For Pt2SnSe4S2 (single layer), the share of Se replaced by Te is varied until the formation energy is -0.30 eV/atom within 0.01 eV/atom. Each run is a PBEsol calculation in Quantum ESPRESSO. Runs are possible only at 0, 25, 50, 75 and 100 %.

At 50 % the result is -0.34 eV/atom.
Too low. With one point the direction is unknown, so the next run is at 100 %, giving -0.27 eV/atom.
By a straight line through the last two points, the target lies at about 79 %. The run at 75 %, the closest setting available, gives -0.30 eV/atom.
This is within the tolerance, so the search ends.